## Which of the crystals of space group Imma has the wanted formation energy

The target is a formation energy of −2.493 eV/atom, with a tolerance of 0.050 eV/atom. The candidates are 13 crystals of space group Imma. The formation energy comes from PBE+U calculations in VASP 6.6.1, one crystal at a time. Below is the volume per atom for every candidate. These values were calculated earlier.

```
candidate   volume per atom (Å³)
MnAlTl2F7                  15.91
RbNiPtF5                   16.02
RbVMnF6                    17.22
MnGaTl2F7                  16.61
SrMn2TlF7                  16.41
GaFe2O4                    11.03
Mg3CoSi2O8                  9.95
CrTlCoO4                   12.43
RbCoNiF6                   15.24
CsMnCrF6                   17.23
AlNiAg2F7                  13.08
Na2CrFeO4                  10.68
Gd2FeSbO7                  12.88
```

The choice is guided by earlier results for crystals of space group Imma. In these, a larger volume per atom mostly comes with a lower formation energy.

1. CsMnCrF6 is calculated first. It gives −3.096 eV/atom.
2. This is too low. A crystal with a smaller volume per atom is next: RbCoNiF6, with 15.24 Å³. It gives −2.495 eV/atom.

RbCoNiF6 gives −2.495 eV/atom, which matches −2.493 eV/atom within the tolerance. The search used two runs.